Among 11 crystals of space group Imm2 that contain phosphorus, we are looking for one with a Young's modulus of 100 GPa, within 7 GPa. We compute the Young's modulus for one crystal after another, using PBE in VASP.

Earlier calculations give us the formation energy of every candidate, as listed here:

| candidate | formation energy (eV/atom) |
|---|---|
| Al3SbAsP | -0.38 |
| Ga4InP5 | -0.37 |
| Ga3SbAsP | -0.26 |
| Al3SbP2 | -0.43 |
| Ga2InAs2P | -0.32 |
| TaVP2 | -0.87 |
| In5AsP4 | -0.23 |
| Al3Ga2As2P3 | -0.49 |
| Al3AsP2 | -0.58 |
| Ga5Sb2As2P | -0.26 |
| Ta2AsP | -0.73 |

For crystals of space group Imm2 that contain phosphorus, earlier results suggest that a higher formation energy mostly goes with a lower Young's modulus. That tells us which candidate to try.

We start with Al3AsP2, and its Young's modulus comes out as 112 GPa. The result exceeds the target, so a higher formation energy is needed. Al3Ga2As2P3 has -0.49 eV/atom and gives 113 GPa. Al3Ga2As2P3 doesn't follow the rule of thumb, since its result lies further from the target. So there is more to it than the formation energy. Because the result was too high, the search turned to a higher formation energy. Al3SbP2, with a formation energy of -0.43 eV/atom, gave 100 GPa. This is the crystal we were looking for, so the search ends here.